To find the strain along [1-100] under uniaxial stress that gives As (R-3m) a transverse strain of 0.5 % (within 0.1 %), we ran a series of SevenNet-l3i5+D3(BJ) calculations in SevenNet. For this question, the choice is limited to -2.4, -1.2, +1.2 and +2.4 %, since those are the only settings at which runs are possible.

Run 1 is at +2.4 % and yields -1.1 %. The current value is too low, and a crystal that is stretched in one direction usually shrinks across it. This points to -1.2 % as the next setting. The run gives 0.6 %. That meets the target within the tolerance, which ends the search after two runs.